Which of 16 crystals that contain caesium has a minimum direct gap of 3.053 eV, to within 0.200 eV? To find out, the minimum direct gap is calculated for one candidate at a time with PBEsol in Quantum ESPRESSO 7.5. Earlier calculations already give the formation energy of each candidate, as the table below shows.

```
candidate           formation energy (eV/atom)
Cs2PtH6 (Fm-3m)                        -0.4556
Cs3RbI3Cl (R-3m)                       -1.7367
CsRbGe2Br6 (Pm)                        -1.2148
Cs3TaO8 (I-42m)                        -1.5129
CsNa2CuSe2 (P4mm)                      -0.5058
CsCuO (I4/mmm)                         -0.9838
CsPbBr3 (Pnma)                         -1.4411
CsRbNaYCl6 (F-43m)                     -2.1909
CsNb2BiO7 (P4/mmm)                     -2.2898
CsYTe2 (R-3m)                          -1.4045
CsMgCl3 (R-3m)                         -2.0403
CsMgCl3 (P6_3/mmc)                     -2.0428
CsS3Br (R3m)                           -0.4171
CsRbBi2F8 (P2/m)                       -2.6033
Cs2ClF (P4/mbm)                        -2.2960
CsAg2Cl3 (Cmcm)                        -0.9784
```

Among crystals that contain caesium, a higher formation energy has usually gone together with a smaller minimum direct gap. That pattern steers the search.

1. First up is CsCuO: its minimum direct gap comes out at 0.946 eV.
2. The last result is too low. Going to a lower formation energy means CsMgCl3 (R-3m), with -2.0403 eV/atom, and its result is 5.127 eV.
3. From the last two results, the linear estimate is a formation energy of about -1.5162 eV/atom. Cs3TaO8 comes nearest among those not yet tried, with -1.5129 eV/atom, and gives 3.418 eV.
4. A straight line through the last two points suggests a formation energy near -1.4003 eV/atom. Of those left, CsYTe2 (-1.4045 eV/atom) comes closest, and yields 1.850 eV.
5. That is too low, so the next candidate should have a lower formation energy: CsPbBr3, with -1.4411 eV/atom. It gives 2.860 eV.

With 2.860 eV, CsPbBr3 hits the target of 3.053 eV, after five runs in total.